### Setting the strain along [100] under uniaxial stress to reach a chosen volume per atom in Al2GaInN4 (P-42m)

We want to find the strain along [100] under uniaxial stress at which the volume per atom of Al2GaInN4 (P-42m) reaches 12.21 Å³, within 0.01 Å³. We answer this with calculations using PBE in VASP 6.6.1. Only the following settings are possible for the runs: -2, -1, 0, +1 and +2 %.

At +1 %, the first run gives 12.18 Å³.

It is known that stretching a crystal usually gives it more volume. The current value is too low, so the next setting was +2 %. This run gave 12.21 Å³. So the target of 12.21 Å³ is met within the tolerance. It took two runs.